Screening crystals of four elements for a target density

This search looks for a density of 4.468 g/cm³, within 0.080 g/cm³, among 11 crystals of four elements. Each candidate is calculated in turn, using rev-vdW-DF2 in Quantum ESPRESSO.

The mean atomic mass is already known for each candidate:

```
candidate           mean atomic mass (u)
NbCrAs2Cl2 (P-6m2)                  60.9
ZrHfTe2Se2 (P2/m)                  113.8
TaNbW2S8 (P-6m2)                    74.8
SiGePbC (P3m1)                      80.0
Y2GeSb2Te7 (P3m1)                  115.6
InBAsN (Amm2)                       53.6
WMo2Te4Se2 (P3m1)                  116.0
W2Sn3Se5S5 (P3m1)                   85.3
Ge7SnTe3Se5 (Pm)                    87.8
Ga2GeBi2Te7 (P3m1)                 126.9
Ti2TeSeC (Cmcm)                     62.9
```

Earlier results for crystals of four elements show that those with a higher mean atomic mass mostly have a higher density. This guides the choice. First we calculate TaNbW2S8. The density is 6.661 g/cm³. This is too high. So a crystal with a lower mean atomic mass is next: InBAsN, with 53.6 u. It gives 4.503 g/cm³. This crystal meets the target of 4.468 g/cm³. The search ends here.